Finding the pressure at which the Fermi velocity of GaTlTeSe (P4mm) is 6.69 ×10⁵ m/s, within 0.05 ×10⁵ m/s, took several LDA calculations in GPAW with local orbitals, which I describe below. Before these calculations, the structures were relaxed with PBEsol. I should add that I can only run the calculations at 0, 2, 4, 6 and 8 GPa and at nothing in between.

The first setting was 4 GPa, with a result of 7.91 ×10⁵ m/s.
Since the result was too high and one point alone gives no direction, I added a run at 0 GPa, which came out at 6.54 ×10⁵ m/s.
The results at 0 GPa and 4 GPa lie on either side of the target, so I ran 2 GPa, which sits between them. It came out at 6.79 ×10⁵ m/s.
No setting reached the target in the end. 0 GPa and 2 GPa are neighbours among the available settings, and 6.69 ×10⁵ m/s lies between their results, yet neither result falls within the tolerance. The closer of the two is 2 GPa, with 6.79 ×10⁵ m/s, and a straight line between them reaches the target at about 1.2 GPa.